Finding the pressure that gives SnBr4 (P2_1/c) a chosen lattice parameter c

This entry seeks the pressure at which SnBr4 (P2_1/c) has a lattice parameter c of 9.85 Å. A deviation of 0.05 Å is accepted. The runs use r2SCAN+D3(BJ) in VASP. Runs are available only at the following settings: 0, 2, 4 and 6 GPa.

Run one is at 0 GPa. It gives 10.40 Å.
The result up to now is too high. The relevant fact is that pressure usually shortens the lattice parameters. This points toward 4 GPa. At 4 GPa the value is 9.61 Å.
A linear estimate from the last two runs puts the target near 2.8 GPa. The run is made at 2 GPa, the closest setting. The result is 9.86 Å.
The tolerance is met. The search is complete after three runs.